On the biaxial strain in the (0001) plane at which Sn3Te2Se (P-3m1) attains a set volume per atom

At which biaxial strain in the (0001) plane does the volume per atom of Sn3Te2Se (P-3m1) come to 29.559 Å³, within 0.030 Å³? Calculations with PET-OMAD-S, run in UPET 0.3.1, are used to answer this. Calculations are possible at -1.2, 0, +1.2 and +2.4 % and at no other setting.

The first run is made at -1.2 %. Result: 29.084 Å³.
The value so far is too low. Since stretching a crystal usually gives it more volume, 0 % was run next. It gave 29.340 Å³.
The last two runs, joined by a straight line, point to about +1.0 %. At +1.2 %, the nearest available, 29.574 Å³ is obtained.
This result lies within the tolerance, so no further runs are needed. Total: three runs.